# The Debye temperature of crystals of space group Pm-3m: a screening

Among 10 crystals of space group Pm-3m, we look for one that reaches a Debye temperature of 829.9 K, within 10.0 K, calculating each candidate with r2SCAN in VASP 6.6.1.

For every candidate, we already know the mean atomic mass, listed here:

| candidate | mean atomic mass (u) |
|---|---|
| Ca3SnO | 51.0 |
| MgSn3S4 | 63.6 |
| Sr3SnO | 79.5 |
| LaB6 | 29.1 |
| Sc3SnC | 53.1 |
| Sn3PbS4 | 86.4 |
| Pb4TeSe3 | 149.2 |
| Hf4CN3 | 96.0 |
| Ba3SnO | 109.3 |
| Sc3InB | 52.1 |

Among crystals of space group Pm-3m, a higher mean atomic mass mostly goes with a lower Debye temperature, as earlier results show. The search uses this to choose its candidates. We begin with Ba3SnO and obtain 230.9 K. A lower mean atomic mass should raise the value, so we try LaB6 (29.1 u) and find 823.0 K. This crystal is therefore the one the search looks for.